To locate the pressure that brings the lattice parameter a of Ge2Sn2TeSe3 (P4/mmm) to 5.81 Å (tolerance 0.01 Å), we carried out a series of PET-OMAD-S calculations with UPET. Calculations are available only at the following settings: 0, 0.5, 1 and 2 GPa.

The first run, at 2 GPa, gives 5.78 Å. Because pressure usually shortens the lattice parameters, a value that is too low indicates on which side the target lies. The next run was therefore made at 1 GPa and yielded 5.81 Å. The result is within the tolerance, so no further runs were required.